### Search among crystals of two elements for a given mean nearest-neighbour distance

The 15 candidates are crystals of two elements, and the aim is a mean nearest-neighbour distance of 2.596 Å within 0.050 Å. Calculations use r2SCAN+rVV10 in the unnamed code, one candidate per run. Known in advance for all candidates is the mean atomic mass, given in the following table.

```
candidate            mean atomic mass (u)
CO2 (Cmce)                           14.7
NiO2 (P-3m1)                         30.2
SiTe2 (CdI2 type)                    94.4
Sc2O3 (R3m)                          27.6
BN (Fmm2)                            12.4
TiCu (P4/nmm)                        55.7
FeS (P4/nmm)                         44.0
SnSe (Pnma)                          98.8
Ga2Se3 (Pnma)                        75.3
As2Te3 (C2/m)                       106.5
Co2B (antifluorite)                  42.9
MoSe2 (Pa-3)                         84.6
BaI2 (R-3m)                         130.4
ZnTe (P6_422)                        96.5
CuPd3 (I4/mmm)                       95.7
```

Earlier results for crystals of two elements show that those with a higher mean atomic mass mostly have a larger mean nearest-neighbour distance. This was used to guide the choice.

The search starts with Ga2Se3, for which a mean nearest-neighbour distance of 2.397 Å is obtained. To bring the result up, MoSe2 is calculated next, with a higher mean atomic mass of 84.6 u. It gives 2.593 Å. This crystal matches the target, so the search is stopped. Total: two runs.